**Finding the pressure at which Sc2TiPbO6 (R32) reaches a target mean nearest-neighbour distance**

The question: at which pressure does the mean nearest-neighbour distance of Sc2TiPbO6 (R32) reach 1.984 Å, within 0.001 Å? We answer it with rVV10 calculations in Quantum ESPRESSO 7.5. Runs are possible only at 0, 3, 6 and 9 GPa.

Starting at 0 GPa gives 1.990 Å. The value so far is too high. Since pressure usually brings the atoms closer together, the next setting is 6 GPa. It gives 1.979 Å. From the last two runs, a linear estimate gives about 3.3 GPa. The closest setting we can use is 3 GPa. This gives 1.984 Å. The result lies within the tolerance, so the search is over.